Search over shear strain ε_xy for ZnS (zinc blende), target band gap 2.05 eV within 0.01 eV, using PBEsol in the unnamed code. Settings other than 0, +0.29, +0.57, +0.86, +1.14, +1.43, +1.71 and +2 % cannot be run.

At 0 % the result is 2.09 eV. With the first run at an end of the range and its value too high, only one direction is left. Running +0.86 % gives 2.03 eV. The last two points, joined by a straight line, give about +0.57 %. Closest available is +0.57 %, giving 2.05 eV. This is within tolerance, and the search ends after three runs.